## Finding the biaxial strain in its plane that gives P (single layer) the wanted mean nearest-neighbour distance

For P (single layer), the task is to tune the biaxial strain in its plane until the mean nearest-neighbour distance is 2.236 Å to within 0.002 Å. The calculations were done with vdW-DF-C09 in SIESTA 5.4.2. The calculations can only be done at -1.6, -0.8, 0, +0.8 and +1.6 %. Any answer has to come from that set.

Starting at 0 %, the result is 2.252 Å. The current value is too high, and stretching a crystal usually moves its atoms apart. That makes -1.6 % the sensible next step. It gave 2.236 Å. This one is inside the tolerance, which ends the search.